Aim: find the biaxial strain in the (001) plane at which CoF2 (P4_2/mnm) has a band gap of 1.70 eV, within 0.01 eV. Method: r2SCAN+rVV10, run in VASP. Geometries come from an earlier relaxation with r2SCAN. Runs are possible only at -3.6, -2.4, -1.2 and 0 %.

At −2.4 %, the first calculation gives 1.67 eV.
This falls short, but a single run gives no direction. A second run, at −1.2 %, gives 1.70 eV.
This lies close enough to the target of 1.70 eV, and the search stops after two runs.